Finding the thickness of a film with (001) faces that gives AgCl (rock salt) a chosen electron affinity

The question is which thickness of a film with (001) faces brings the electron affinity of AgCl (rock salt) to 4.165 eV, within 0.007 eV. Calculations with TPSS in VASP 6.6.1 answer it. Before these calculations, each structure was relaxed with r2SCAN. The set of possible settings is limited to 8.2, 10.9, 13.6 and 16.3 Å.

At 13.6 Å, the first result is 4.270 eV.

The value exceeds the target. One run cannot show which way to go. A second run at 16.3 Å gives 4.308 eV.

Wrong direction. The next setting, 10.9 Å, lies on the other side. It yields 4.268 eV.

The last step went the right way, but not far enough. The next run goes further, to 8.2 Å. It gives 4.164 eV.

This matches the target within the tolerance. The search ends here.